# Dependence of the mean nearest-neighbour distance of Ti2TeSe3 (P3m1) on the biaxial strain in the (0001) plane

Which biaxial strain in the (0001) plane brings the mean nearest-neighbour distance of Ti2TeSe3 (P3m1) to 2.565 Å, within 0.001 Å, was established by successive LDA calculations with CP2K. Calculations are available only at -1, -0.5, 0, +0.5 and +1 %, so the search is confined to these settings.

The value obtained at +1 %, the starting point, is 2.576 Å. Because stretching a crystal usually moves its atoms apart, a result that is too high points to the side of the range where +0.5 % lies, and the run at that setting gave 2.572 Å. The straight line connecting the two latest results crosses the target at about -0.38 %, and the nearest available choice, -0.5 %, gives 2.566 Å. This lies within the tolerance, and the search ended there.